The search ran over 10 crystals that contain antimony, looking for a density of 6.78 g/cm³ within 0.10 g/cm³. Candidates were calculated one after another with r2SCAN in the unnamed code. What we knew going in was the mean atomic mass of each candidate, shown below.

```json
[
  {"candidate": "AlGa2In3Sb4P2", "structure": "C2", "mean atomic mass (u)": 88.32},
  {"candidate": "In8Ge2Sb4SeS", "structure": "Amm2", "mean atomic mass (u)": 103.87},
  {"candidate": "Cu2Ag10Sn3Sb", "structure": "Pm", "mean atomic mass (u)": 105.23},
  {"candidate": "GaInSbN", "structure": "Pmc2_1", "mean atomic mass (u)": 80.08},
  {"candidate": "GaInSbP", "structure": "R3m", "mean atomic mass (u)": 84.32},
  {"candidate": "In5Sb2P3", "structure": "R3m", "mean atomic mass (u)": 91.05},
  {"candidate": "BiSb7", "structure": "R3m", "mean atomic mass (u)": 132.66},
  {"candidate": "AuSn8Sb", "structure": "C222", "mean atomic mass (u)": 126.84},
  {"candidate": "GaInSb2", "structure": "R-3m", "mean atomic mass (u)": 107.02},
  {"candidate": "Al3Ga3Sb5As", "structure": "P3m1", "mean atomic mass (u)": 81.15}
]
```

Earlier results for crystals that contain antimony showed that those with a higher mean atomic mass mostly had a higher density. We used that to guide the choice.

1. We started with GaInSbN, which gave 6.27 g/cm³.
2. To bring the value up, the next pick had a higher mean atomic mass. It was GaInSbP, whose mean atomic mass was 84.32 u, and the result was 5.10 g/cm³.
3. GaInSbP broke the rule of thumb and moved away from the target, so more than mean atomic mass was at play. The search went on. Since the result was below the target, we moved to a higher mean atomic mass and took In8Ge2Sb4SeS (103.87 u), which gave 5.39 g/cm³.
4. Since the result was below the target, we moved to a higher mean atomic mass and took AuSn8Sb (126.84 u), which gave 7.64 g/cm³.
5. That was too high, so the next crystal had a lower mean atomic mass. It was GaInSb2, with 107.02 u, and it gave 6.86 g/cm³.

That matched the target of 6.78 g/cm³, and the search ended after five runs.